### Finding the pressure that gives CuBr (zinc blende) its target bulk modulus

This memo tracks a search: for CuBr (zinc blende), what pressure brings the bulk modulus to 60.26 GPa within 0.50 GPa? Each run uses PBEsol in VASP. For this study, runs are limited to 0, 0.5, 1, 1.5 and 2 GPa, with nothing in between.

First up is 0 GPa, giving 54.94 GPa. The starting run used an end-of-range setting, and the result undershot. Only one side is left to try, so 0.5 GPa comes next, with a result of 57.50 GPa. A straight line through the last two runs reaches the target at about 1.04 GPa. The nearest available setting is 1 GPa, which gives 60.18 GPa. The search ends here, since this is within the tolerance. Total: three runs.